For YSc4N5 (I4/m), the thickness of a film with (100) faces giving an electron affinity of 3.64 eV, within 0.01 eV, was sought. The runs used LDA in CP2K 2026.2. Structural relaxation had been done beforehand with r2SCAN. Runs were available for 3.6, 7.2, 10.8 and 14.4 Å, and only for these.

The first run, at 3.6 Å, gave 2.93 eV. The first run used a setting at one end of the range and gave a value that was too low. The search therefore moved to the only side left and tried 10.8 Å, which gave 3.61 eV.

A further step in the same direction, to 14.4 Å, gave 3.64 eV. With this the target of 3.64 eV was met within the tolerance, and the search stopped.